# The in-plane stress of YNbO4 (P2/c) as a function of biaxial strain in the (010) plane

The aim is to find, by calculation with PBEsol in GPAW, the biaxial strain in the (010) plane for which the in-plane stress of YNbO4 (P2/c) equals -3.3 GPa within 0.7 GPa. Calculations are available at -2, -1, +1 and +2 % and at no other settings.

The search opens with a run at -2 %, which gives -7.3 GPa. It is known that more stretching needs more tensile stress. Given a value that is too low, the search turns to +1 %, where the result is 3.2 GPa. Fitting a straight line to the last two runs gives an estimate of about -0.9 % for the target. With -1 % as the nearest available setting, the result is -3.5 GPa. The target of -3.3 GPa is thereby met within the tolerance, after three runs in all.